**Search for the biaxial strain in the (001) plane that yields a target density in HfNiGe (half-Heusler)**

This search addresses the biaxial strain in the (001) plane at which HfNiGe (half-Heusler) attains a density of 10.847 g/cm³ (tolerance 0.020 g/cm³), using GPAW 26.7.0 at the WC level. The search was confined to the discrete settings -3.6, -2.4, -1.2 and 0 %.

At 0 %, a value of 10.527 g/cm³ is obtained. The current value was too low. Given that stretching a crystal usually lowers its density, a run at −1.2 % was carried out, and 10.684 g/cm³ was found. A straight line through the last two runs reaches the target at about −2.4 %. The nearest available setting, −2.4 %, gives 10.839 g/cm³. The target of 10.847 g/cm³ is thus met within the tolerance, and no further runs were required.